## Minimum direct gap among crystals of three elements

The question was which of 8 crystals of three elements had a minimum direct gap of 1.906 eV, within 0.040 eV. The minimum direct gap was calculated for one candidate at a time with LDA in SIESTA. Below, each candidate is listed with its volume per atom, taken from earlier calculations.

```
candidate,volume per atom (Å³)
WSnO5 (I4mm),18.51
GaAl3As4 (R3m),22.64
Sc2Ge2O5 (P-3m1),12.44
ZrSn2S6 (P-3m1),21.54
LiTaO2 (P6_3/mmc),9.13
CaAs2C (R-3m),28.12
MgAl2O4 (Imma),9.09
MgZn2O3 (P3m1),11.54
```

Among crystals of three elements, a larger volume per atom had mostly gone with a smaller minimum direct gap in earlier results. The choice was guided by this.

1. For the first candidate, MgZn2O3, the result was 1.455 eV.
2. The value lay below the target, so LiTaO2, with a smaller volume per atom (9.13 Å³), followed. It gave 1.932 eV.

The crystal therefore met the requirement, and the search stopped here.